This search runs through 12 crystals that contain tungsten, one calculation at a time, until one has a density of 5.2 g/cm³, within 0.4 g/cm³. All calculations use MACE-MPA-0 in MACE 0.3.16.

We already know the mean atomic mass of all candidates. The table lists it.

```
candidate   structure  mean atomic mass (u)
ZrCu6W           Pmm2                  82.0
TaWMo            Fmm2                 153.6
MnW3            Pm-3n                 151.6
CaMg5W2O12        P-1                  36.1
WMo3N4           P3m1                  66.0
NbWB2            Amm2                  74.6
V2WMoO8            P1                  42.5
ZrWN2           P-6m2                  75.8
WMo5             C2/m                 110.6
TiCo6W         P4/mmm                  73.2
TaReWAsP2          Cm                 114.6
RuW            P4/mmm                 142.5
```

Among crystals that contain tungsten, a higher mean atomic mass has mostly gone together with a higher density in earlier results, and the search makes use of this.

The calculation for MnW3, the first candidate, gives 17.0 g/cm³.

The last result lies above the target, which calls for a lower mean atomic mass. The candidate CaMg5W2O12, at 36.1 u, yields 5.3 g/cm³.

That result lies within the tolerance, which makes this crystal the one being sought. The search ends after two runs.